# Adjusting biaxial strain in the (001) plane to reach a set in-plane stress for TiO2 (I4_1/amd)

Calculations with Buckingham in LAMMPS 22 Jul 2025 serve to determine the biaxial strain in the (001) plane at which TiO2 (I4_1/amd) reaches an in-plane stress of -3.53 GPa, within 0.70 GPa. Calculations can be carried out only at the following settings: -1.6, -0.8, +0.8 and +1.6 %.

The first run, at +0.8 %, gives 3.33 GPa. Because more stretching needs more tensile stress, a value that is too high indicates which side to search next. The choice is -0.8 %, giving -3.50 GPa. This is within the tolerance of the target, and the search ends.